Here the goal is a band gap of 1.87 eV, to within 0.06 eV, among 13 crystals that contain arsenic. I did the calculations one by one with G0W0@PBE in VASP. The structures were relaxed beforehand with PBEsol, not with the method used for these values. Here are the candidates with their known mean atomic mass:

| candidate | mean atomic mass (u) |
|---|---|
| Ga3AlAs4 (Cm) | 66.98 |
| AlGa3SbAs2P (Pm) | 67.34 |
| Al4As3P (R3m) | 45.46 |
| Al2AsP (Pmc2_1) | 39.96 |
| Ga2AsP (R3m) | 61.34 |
| In3AsP2 (Imm2) | 80.22 |
| Al2GaAsP2 (I-4m2) | 43.43 |
| Mg2As2O7 (C2/m) | 28.22 |
| Al4As3P (I-42m) | 45.46 |
| Mg2AsI (P3m1) | 62.61 |
| ZrCoAs (half-Heusler) | 75.03 |
| Ga5InAs3P3 (Pm) | 65.09 |
| CaMg2As2 (P-3m1) | 47.71 |

In earlier results for crystals that contain arsenic, the ones with a higher mean atomic mass mostly had a smaller band gap, which is what I used here. For Mg2As2O7, my first candidate, the band gap is 5.88 eV. This is too high, so a crystal with a higher mean atomic mass is next: In3AsP2, with 80.22 u. It gives 0.82 eV. A linear estimate from the last two results gives a mean atomic mass of roughly 69.43 u, so I went with AlGa3SbAs2P (67.34 u), the closest left, and got 1.08 eV. To bring the value up, Ga2AsP is chosen for its lower mean atomic mass (61.34 u). Result: 1.85 eV. That matches 1.87 eV, so this is the crystal I was after, found in four runs.